This section searches 14 crystals that contain sodium for a band gap of 3.942 eV, within 0.200 eV. Each candidate is calculated in turn with WC in FLEUR MaX-R8.1. The crystal structures had been relaxed with PBE before these calculations.

The following table gives the mean atomic mass of each candidate, known beforehand.

| candidate | structure | mean atomic mass (u) |
|---|---|---|
| Na3Li2Cl5 | C2/m | 26.01 |
| Na6CdCl8 | Fm-3m | 35.60 |
| Na4AsI | I4/mmm | 48.96 |
| NaPt2 | cubic Laves | 137.72 |
| Na2LiSb3S6 | P2/m | 50.88 |
| NaAlH4 | I4_1/a | 9.00 |
| NaLiICl | R3m | 48.07 |
| NaInCuS3 | Imm2 | 49.59 |
| KNaTaNbO6 | Pmmm | 43.19 |
| NaCl | rock salt | 29.22 |
| NaLiS2 | P3m1 | 23.51 |
| NaYO2 | I4_1/amd | 35.97 |
| Na4Tl3Au | P-4m2 | 112.76 |
| Cs2NaYF6 | Fm-3m | 49.17 |

The choice of candidates is guided by earlier results. For crystals that contain sodium, those with a higher mean atomic mass mostly have a smaller band gap.

A first calculation for Na3Li2Cl5 yields a band gap of 5.148 eV.

Too high a value calls for a higher mean atomic mass. The next candidate is KNaTaNbO6, at 43.19 u. The result is 1.806 eV.

The straight line through the last two results points to a mean atomic mass of about 32.21 u. The next candidate is NaCl, at 29.22 u. Its value is 4.910 eV.

By a straight line through the last two points, the target lies near a mean atomic mass of 33.58 u. Of the candidates left, Na6CdCl8 is closest, with 35.60 u. It yields 4.025 eV.

The tolerance is met. The search ends after four runs.